Out of 12 crystals that contain chromium, one with a maximum zone-centre phonon frequency without LO shift of 818 cm⁻¹ is wanted, within 20 cm⁻¹. The maximum zone-centre phonon frequency without LO shift of each candidate is calculated separately, with SevenNet-0 in SevenNet. Each candidate's mean atomic mass is already available and is shown in the table below.

```
candidate          mean atomic mass (u)
LaYCr2O6 (P4/mmm)                 42.78
Cr2SO9 (Cmmm)                     23.34
MnCr2As3 (P-3m1)                  63.95
ZnCrAlFe (P4mm)                   50.05
ZrNbCrN3 (I4mm)                   46.36
Cr5Ni4Pt (P4/mmm)                 68.98
CrBe12 (I4/mmm)                   12.32
CrNiO2 (P3m1)                     35.67
NbCr2C3 (P-3m1)                   38.82
TaCrC2 (R-3m)                     64.24
Ti4Cr2CN (P-3m1)                  40.18
Pr2VCrO6 (P4/mmm)                 48.08
```

For crystals that contain chromium, earlier results indicate that the maximum zone-centre phonon frequency without LO shift is mostly lower where the mean atomic mass is higher. The choice of candidates follows this trend.

First, Ti4Cr2CN is calculated, giving 594 cm⁻¹.

The result is below the target. We therefore move to a crystal with a lower mean atomic mass, namely Cr2SO9 (23.34 u), which gives 807 cm⁻¹.

The result lies within the tolerance, which makes this the crystal the search set out to find.